To find a crystal among 12 crystals of three elements with a maximum zone-centre phonon frequency without LO shift of 3259 cm⁻¹ to within 20 cm⁻¹, sequential PBE+D3(BJ) calculations were carried out in VASP.

The mean nearest-neighbour distance of each candidate, known from earlier calculations, is listed below.

```json
[
  {"candidate": "Zn2IN", "structure": "P3m1", "mean nearest-neighbour distance (Å)": 2.148},
  {"candidate": "Ge2SeS3", "structure": "P3m1", "mean nearest-neighbour distance (Å)": 2.446},
  {"candidate": "TiPBr", "structure": "Pmmn", "mean nearest-neighbour distance (Å)": 2.476},
  {"candidate": "AlCuF4", "structure": "Cmmm", "mean nearest-neighbour distance (Å)": 1.876},
  {"candidate": "AlClO", "structure": "Pmmn", "mean nearest-neighbour distance (Å)": 2.013},
  {"candidate": "ZnSn2O3", "structure": "P2_1/m", "mean nearest-neighbour distance (Å)": 2.112},
  {"candidate": "NbSnS4", "structure": "P-3m1", "mean nearest-neighbour distance (Å)": 2.521},
  {"candidate": "HfSeS", "structure": "P2/m", "mean nearest-neighbour distance (Å)": 2.580},
  {"candidate": "AgH2N", "structure": "P4_2/ncm", "mean nearest-neighbour distance (Å)": 1.398},
  {"candidate": "SbAsSe3", "structure": "R3m", "mean nearest-neighbour distance (Å)": 2.736},
  {"candidate": "Zr3Se4S2", "structure": "C2/m", "mean nearest-neighbour distance (Å)": 2.611},
  {"candidate": "Ge2CO2", "structure": "I-4m2", "mean nearest-neighbour distance (Å)": 1.846}
]
```

Candidates were chosen according to earlier findings for crystals of three elements, in which a larger mean nearest-neighbour distance mostly accompanied a lower maximum zone-centre phonon frequency without LO shift.

The calculation for NbSnS4, the first candidate, yielded 377 cm⁻¹. To raise the result, we selected AgH2N, whose mean nearest-neighbour distance of 1.398 Å was smaller, and obtained 3257 cm⁻¹. The search among crystals ended here, as this candidate matched the target within the tolerance.